Which of 8 crystals of space group P-4m2 has a minimum direct gap of 0.449 eV, within 0.040 eV, was determined by calculating the minimum direct gap of the candidates one by one with AM05 in Elk. The structures used here were obtained from a preceding relaxation with PBEsol.

For each candidate, the mean atomic mass is already known and is given in the table below.

```
candidate,mean atomic mass (u)
KLiSnN2,38.55
In2AsP,83.88
CuAgBr2,82.81
CuAgCl2,60.58
Al2AsP,39.96
ZnPbTe2,131.94
Ga3InP4,55.99
YTaO4,55.64
```

Candidates were selected with the help of earlier results for crystals of space group P-4m2, which show that a higher mean atomic mass mostly coincides with a smaller minimum direct gap. The calculation for In2AsP, chosen as the first candidate, yielded 0.158 eV. This result is too low, so a crystal with a lower mean atomic mass was chosen next: CuAgBr2, whose mean atomic mass is 82.81 u. It gave 0.465 eV. Since this result lies within the tolerance, the search was concluded with this crystal.